Locating a target band gap among crystals that contain zinc

Calculations with RPBE+D3 in GPAW, one candidate at a time, are to find which of 9 crystals that contain zinc has a band gap of 4.60 eV within 0.10 eV. Before these calculations, the structures were relaxed with PBE+D3(BJ).

Each candidate's mean atomic mass, known beforehand, is given below.

```
candidate           mean atomic mass (u)
CaZnBr4 (C2/m)                        71
Zn2Ge2Te3Se3 (Cm)                     90
ZnCdBr4 (C2/m)                        83
MgZnCl4 (P2/m)                        39
Zn2Cd3Sn3O8 (P4mm)                    60
Zn2Sn2Te3Se3 (Cm)                     99
ZnSnO2 (P4mm)                         54
CaZn2CdBr8 (P-1)                      77
Zn2Si2Te3Se3 (Cm)                     81
```

Earlier results for crystals that contain zinc show that those with a higher mean atomic mass mostly have a smaller band gap. The choice of candidate follows this rule. The calculation for ZnCdBr4, taken first, yields 3.09 eV. The result is too low, which points to a lower mean atomic mass. The next candidate is therefore CaZnBr4, with a mean atomic mass of 71 u, and it gives 3.15 eV. This result is too low, so a crystal with a lower mean atomic mass is taken next: ZnSnO2, with a mean atomic mass of 54 u. It gives 1.53 eV. Contrary to the rule of thumb, ZnSnO2 lies further from the target, which shows that the mean atomic mass does not decide alone. The search continues. Since the result is too low, MgZnCl4 is taken next, with its lower mean atomic mass of 39 u. It gives 4.54 eV. This crystal is therefore the one sought, found after four runs.